This section identifies which of 12 crystals that contain tantalum reaches a maximum atomic spin moment of 0.70 μB to within 0.06 μB. Each candidate is calculated in turn with PBE in VASP. Values of density of states near the Fermi level for all candidates, known from earlier calculations, are collected in the table below.

```
candidate	DOS within 0.2 eV of the Fermi level (states/eV per atom)
TiTaN2O (Fmmm)	0.460
TaCrMoC3 (P3m1)	0.462
TiTaO4 (P-4m2)	0.709
TaVO4 (Cmmm)	0.509
TiTa2CrN4 (P3m1)	0.537
TaVS5 (Amm2)	0.619
TaNbCo4 (F-43m)	1.526
TaCo6Mo (P-6m2)	1.030
ZrTaCoSi2 (I-4m2)	0.669
Ta2CrN3 (P-6)	0.392
TiTaCo6 (P4/mmm)	1.129
TaMnP (P4/nmm)	0.512
```

Earlier results for crystals that contain tantalum link a higher density of states near the Fermi level to a smaller maximum atomic spin moment in most cases, and the candidates are chosen accordingly.

The first candidate is TaCo6Mo, with a calculated maximum atomic spin moment of 0.39 μB.

Being below the target, the result calls for a lower density of states near the Fermi level. The next candidate, ZrTaCoSi2 at 0.669 states/eV per atom, gives 1.11 μB.

Since the result exceeds the target, the next candidate has a higher density of states near the Fermi level. This is TiTaO4 (0.709 states/eV per atom), which gives 0.70 μB.

This matches the target of 0.70 μB, so the search ends with this crystal.